Screening crystals that contain silicon for a target Fermi velocity

Using GPAW with SCAN, 10 crystals that contain silicon are screened one at a time for a Fermi velocity of 6.65 ×10⁵ m/s, within 0.30 ×10⁵ m/s. From earlier calculations, the mean nearest-neighbour distance of each candidate is:

<table>
<tr><th>candidate</th><th>structure</th><th>mean nearest-neighbour distance (Å)</th></tr>
<tr><td>SiC</td><td>WC type</td><td>2.08</td></tr>
<tr><td>SiPb</td><td>I-4m2</td><td>2.86</td></tr>
<tr><td>GaSi</td><td>I-4m2</td><td>2.58</td></tr>
<tr><td>SiGe</td><td>I-4m2</td><td>2.57</td></tr>
<tr><td>Si3C</td><td>P3m1</td><td>2.03</td></tr>
<tr><td>RuSi2</td><td>fluorite</td><td>2.44</td></tr>
<tr><td>CoNiSiGe</td><td>Pmm2</td><td>2.34</td></tr>
<tr><td>SiPb2</td><td>fluorite</td><td>3.04</td></tr>
<tr><td>SiGe</td><td>NiAs type</td><td>2.61</td></tr>
<tr><td>CoSi2</td><td>fluorite</td><td>2.30</td></tr>
</table>

Guided by earlier results for crystals that contain silicon, where a larger mean nearest-neighbour distance mostly came with a higher Fermi velocity, the search picks candidates accordingly.

The first candidate is SiGe (NiAs type), and its Fermi velocity comes out as 11.62 ×10⁵ m/s. Next, SiC, picked for its smaller mean nearest-neighbour distance of 2.08 Å because the last value was too high. It returns 11.48 ×10⁵ m/s. With the result too high, the search moves to Si3C, whose mean nearest-neighbour distance is 2.03 Å, a smaller value. It yields 4.77 ×10⁵ m/s. After three runs, the search ends without a candidate. The guiding rule and the data collected place the required mean nearest-neighbour distance between 2.03 Å and 2.08 Å, and no remaining untried candidate lies there. Closest result: Si3C, with 4.77 ×10⁵ m/s.